Using r2SCAN in VASP 6.6.1, I searched for the biaxial strain in the (111) plane that brings the density of GaSb (zinc blende) to 5.41 g/cm³, within 0.02 g/cm³. The available settings are -1.2, 0, +1.2 and +2.4 %. No runs are possible between or beyond these values.

The first run, at 0 %, gave 5.51 g/cm³. At this point the result was too high. It is known that stretching a crystal usually lowers its density, and that told me which side to search on. The next setting was +1.2 %, with a result of 5.41 g/cm³. Since this lies within the tolerance, no further runs were needed. The search took two runs in total.